Dependence of the mean nearest-neighbour distance of Tl8Te2SeC4S (R3m) on the biaxial strain in the (11-20) plane and search for a target value

The question addressed here is which biaxial strain in the (11-20) plane yields a mean nearest-neighbour distance of 2.413 Å for Tl8Te2SeC4S (R3m), within 0.001 Å. It is answered by PBEsol calculations in the unnamed plane-wave code. Only the settings -2, -1, 0, +1 and +2 % could be sampled in the runs.

The first calculation, at 0 %, gives 2.402 Å.

The last value was found to be too low. This points to the side of +1 %, because stretching a crystal usually moves its atoms apart, and a value of 2.406 Å was obtained with that setting.

A linear estimate from the last two runs places the target at about +2.7 %. The calculation is therefore performed at +2 %, the closest available setting, and yields 2.412 Å.

Since the deviation from 2.413 Å is within the tolerance, this setting was accepted and the search was terminated after three runs.